**Finding the pressure that gives BaAgBi (P6_3/mmc) the wanted volume per atom**

We want to know at what pressure the volume per atom of BaAgBi (P6_3/mmc) comes to 31.2 Å³, give or take 0.1 Å³. To find out, we run PBEsol in GPAW 26.7.0. You can pick from 0, 0.5, 1 and 1.5 GPa, and no other settings are possible for the runs.

The first setting is 1.5 GPa, which gives 30.9 Å³. The result so far is too low. Since pressure lowers the volume per atom, the next run uses 1 GPa, which gives 31.2 Å³. That is close enough to 31.2 Å³, and the search ends after two runs.